Which strain along [11-20] under uniaxial stress puts the mean nearest-neighbour distance of InN (wurtzite) at 2.158 Å, within 0.001 Å? Calculations with r2SCAN in VASP settle it. Runs are only available at -2.4, -1.6, -0.8 and 0 %.

The first run, at 0 %, gives 2.163 Å. The value is too high, and since stretching a crystal usually moves its atoms apart, the next run uses −0.8 %. It gives 2.160 Å. A straight line through the last two runs reaches the target at about −1.33 %. The nearest available setting is −1.6 %, which gives 2.158 Å. This is within the tolerance, and the search is done.